Pressure as a route to a target lattice parameter b in AlSbP2Br2 (P2/m)

Task: find the pressure that gives AlSbP2Br2 (P2/m) a lattice parameter b of 3.8248 Å, within 0.0030 Å. The answer comes from PBEsol calculations done in VASP. Runs can only be done at 0, 1, 2, 3 and 4 GPa.

Starting at 0 GPa, the calculation gives 3.8766 Å.

The current result is too high, and pressure usually shortens the lattice parameters. The search therefore continues with 1 GPa, which gives 3.8564 Å.

A straight line through the last two points crosses the target at about 2.6 GPa. Of the available settings, 3 GPa is nearest. It gives 3.8246 Å.

This is within the tolerance, and the search ends after three runs.